## On the strain along [100] under uniaxial stress required for a given band gap of Al3GaO6 (Cm)

For Al3GaO6 (Cm), the strain along [100] under uniaxial stress is sought at which the band gap comes to 3.448 eV, within 0.004 eV. Each run is a calculation with WC in SIESTA 5.4.2. The structures used here are those obtained from a previous relaxation with PBE. The set of settings at which calculations were possible is limited to -1, 0, +1 and +2 %.

The starting point is 0 %, for which the calculation returns 3.479 eV. The value lies above the target. To establish the direction in which to proceed, a second run is made at −1 %, with the result 3.506 eV. Drawing a straight line through the two most recent results suggests about +1.1 %. The run is therefore made at +1 %, the nearest available setting, and yields 3.450 eV. Since this agrees with the target of 3.448 eV to within the tolerance, the search concludes after three runs.